At which biaxial strain in the (110) plane does the band gap of KHF2 (I4/mcm) reach 9.91 eV, within 0.02 eV? Calculations with HSE06@PBE in GPAW answer this. All structures were taken after a relaxation with LDA. Calculations are available only at the following settings: -2.4, -1.2, 0, +1.2 and +2.4 %.

We start at 0 % and obtain 9.80 eV. Since the result is too low and one run cannot tell the direction, a second run follows at +2.4 %. It gives 9.54 eV.

From the last two runs, a linear estimate gives about −1.0 %. The closest available setting, −1.2 %, yields 9.87 eV. The direction was right, the step too small. A run at −2.4 %, further on, gives 9.91 eV. Here the result meets the tolerance, and the search ends.

The table below lists every run described above, in the order in which it was made.

\begin{tabular}{lr}
\hline
strain (\%) & band gap (eV) \\
\hline
0 & 9.80 \\
2.4 & 9.54 \\
-1.2 & 9.87 \\
-2.4 & 9.91 \\
\hline
\end{tabular}